Among 11 crystals that contain tin, the one sought has a band gap of 1.181 eV, allowing 0.060 eV. Its band gap is obtained candidate by candidate with SCAN in VASP 6.6.1.

Below, the formation energy of each candidate is given as found in earlier calculations.

| candidate | formation energy (eV/atom) |
|---|---|
| Si3Sn2Pb3 (R3m) | 0.33 |
| SnC3 (P-4m2) | 1.53 |
| ScTaSn2O6 (Fm-3m) | −2.43 |
| Si3GeSnPb3 (Cm) | 0.31 |
| AuSn4 (Ccce) | −0.05 |
| HfSn2N4 (P2_1/m) | −0.46 |
| Sn3N4 (P6_3/m) | 0.21 |
| Si5Sn (I-4m2) | 0.12 |
| GeSn2Pb (Pmm2) | 0.10 |
| SiSn2C5 (R3m) | 1.14 |
| Ti2SnPbO6 (P4/mmm) | −2.51 |

Within crystals that contain tin, earlier results link a higher formation energy to a smaller band gap in most cases, which guides the choice of candidates. A first calculation, for SnC3, yields 0.449 eV. Since the result falls short of the target, Si3GeSnPb3 follows, its formation energy being lower at 0.31 eV/atom. The result is 0.000 eV. Si3GeSnPb3 does not follow the rule of thumb: its result lies further from the target. The formation energy is only part of the picture. With the result too low, ScTaSn2O6 is chosen for its lower formation energy of −2.43 eV/atom. It returns 2.201 eV. Too high a value calls for a higher formation energy. The candidate HfSn2N4, with −0.46 eV/atom, is calculated next and gives 1.207 eV. Here the crystal that was looked for is found, and no further candidates are needed.